10 crystals that contain tellurium are candidates. Target Debye temperature: 195.55 K, within 3.00 K. Each is calculated in turn with LDA in CP2K.

Candidates and their known mean atomic mass:

| candidate | structure | mean atomic mass (u) |
|---|---|---|
| In2Te5 | I4/m | 124 |
| Ge7TeSe6 | C2/m | 79 |
| Cd2TeS | R-3m | 96 |
| In2TeS | Pmn2_1 | 97 |
| GeAs2Te3S | R3m | 91 |
| ZnAl2Te4 | P-42m | 90 |
| ZnTe | zinc blende | 96 |
| Na2Te | antifluorite | 58 |
| Cd4HgTe5 | R3m | 129 |
| Cs2HgSnTe4 | I-42m | 137 |

Earlier results for crystals that contain tellurium show that those with a higher mean atomic mass mostly have a lower Debye temperature. This guides the choice. Run 1 is Ge7TeSe6, with Debye temperature at 344.12 K. The result is too high, so Cd4HgTe5 follows, its mean atomic mass higher at 129 u. Result 159.90 K. By a straight line through the last two points, the target lies near 119 u in mean atomic mass. In2Te5 (124 u) is nearest and gives 166.48 K. Linear estimate from the last two results: mean atomic mass about 102 u. Closest remaining is In2TeS, at 97 u, giving 194.44 K. This is the crystal sought, found after four runs.